To settle which pressure yields a density of 4.54 g/cm³ for NbWO5 (I4mm), within 0.01 g/cm³, a series of PBE calculations was run in the unnamed code. Runs are available at 0, 2, 4, 6 and 8 GPa and at no other settings.

At 2 GPa, the opening run comes out at 4.61 g/cm³. So far the result is too high. Physics offers a guide here: pressure raises the density. Following that hint, the next run uses 0 GPa and yields 4.54 g/cm³. The result sits close enough to the target to count as a hit, and the search finishes after two runs.